We wish to determine the share of Sb replaced by As that brings the mean nearest-neighbour distance of GaSb (zinc blende) to 2.57 Å, to within 0.02 Å. The calculations are made in VASP with LDA. Only the settings 0, 25, 50, 75 and 100 % are available for the calculations.

The first run, at 25 %, gives 2.53 Å. The result falls short of the target. With only one point, the right direction is unknown, so a second calculation follows at 75 %. It gives 2.47 Å. The change went the wrong way. A run on the other side, at 0 %, yields 2.62 Å. At this stage we have tried the neighbouring settings 0 % and 25 %. The target of 2.57 Å lies between their results, but neither falls within the tolerance, so the search stops here. The nearest result belongs to 25 % and equals 2.53 Å. A linear estimate places the target at roughly 14 %.